### A crystal with a set elastic constant C12, sought among crystals that contain lanthanum

Which of 8 crystals that contain lanthanum has an elastic constant C12 of 138 GPa, to within 3 GPa? To answer this, the elastic constant C12 is calculated for one candidate at a time, with vdW-DF-C09 in SIESTA. Earlier calculations give the mean nearest-neighbour distance for every candidate, as set out in the following table.

| candidate | mean nearest-neighbour distance (Å) |
|---|---|
| La2O3 (P-3m1) | 2.4257 |
| LaZn (CsCl type) | 3.1853 |
| Ba2LaSbO6 (R-3) | 2.2079 |
| LaAu (CsCl type) | 3.1894 |
| LaScO3 (P-6m2) | 2.2152 |
| LaAg (CsCl type) | 3.2207 |
| LiLa (CsCl type) | 3.2996 |
| LaCu (CsCl type) | 3.0755 |

Among crystals that contain lanthanum, a larger mean nearest-neighbour distance has mostly gone together with a lower elastic constant C12 in earlier results, and this is used to choose among the candidates.

The first candidate is LaAu, whose elastic constant C12 comes out as 75 GPa.

Since the value falls short of the target, the next candidate should have a smaller mean nearest-neighbour distance. This is La2O3, at 2.4257 Å, which yields 131 GPa.

From the last two results, a straight line suggests a mean nearest-neighbour distance of about 2.3302 Å. The remaining candidate closest to this is LaScO3 (2.2152 Å), giving 106 GPa.

The result for LaScO3 moved away from the target, against the rule of thumb, so mean nearest-neighbour distance is not all that counts. The search goes on. As the result lies below the target, the next choice is Ba2LaSbO6, with a smaller mean nearest-neighbour distance of 2.2079 Å. It gives 136 GPa.

The result fits the target, so this is the crystal in question. In all, four runs were made.